We look for the biaxial strain in the (100) plane that brings the band gap of Bi2SeO2 (I4/mmm) to 1.308 eV (tolerance 0.020 eV), calculating with HISS in the unnamed plane-wave code. The available settings are 0, +1, +2 and +3 %, and no others.

Run one is at 0 % and yields 1.509 eV.

Too high on the first run, at the edge of the range. Only one direction is left to search. With +2 %, the result is 1.306 eV. Good enough. The search is finished.